## Biaxial strain in the (100) plane needed for a chosen strain normal to the plane in Ga3AlAs4 (Pmm2)

I look for the biaxial strain in the (100) plane that gives Ga3AlAs4 (Pmm2) a strain normal to the plane of -0.981 %, within 0.100 %. Method: PBEsol, run in VASP. My choice is limited to -2, -1, +1 and +2 %.

I begin with +1 % and get -0.541 %. So far the result is too high. I know that a crystal that is stretched in a plane usually gets thinner across it. That points to +2 %, and there I got -1.030 %.

This result is within the tolerance, so no further runs are needed. By interpolation, I estimate -0.981 % at about +1.90 %.